### Dependence of the band gap of GeSnSe2 (Pmn2_1) on share of Se replaced by Te

A target band gap of 0.443 eV for GeSnSe2 (Pmn2_1), within 0.010 eV, is approached by varying the share of Se replaced by Te, with each run computed using rev-vdW-DF2 in Quantum ESPRESSO. Runs could be performed at 0, 25, 50 and 100 % only.

The search is started at 25 %, where 0.425 eV is obtained. The result is too low. Since a single run does not indicate which direction to take, a further calculation at 0 % is made, yielding 0.449 eV. The tolerance is therefore satisfied, and the search was completed after two runs.